Adjustment of biaxial strain in the (010) plane to reach a specified density for VW2MoSi8 (P2/m)

The biaxial strain in the (010) plane at which the density of VW2MoSi8 (P2/m) reaches 7.709 g/cm³, within 0.030 g/cm³, is determined from PBE calculations performed with GPAW. Calculations were restricted to -2, -1, 0, +1 and +2 %.

The first run, at 0 %, gives 7.575 g/cm³. -1 % was tried next, because the value so far was too low and stretching a crystal usually lowers its density. It gave 7.704 g/cm³. The result falls within the tolerance, and the search was terminated at this point.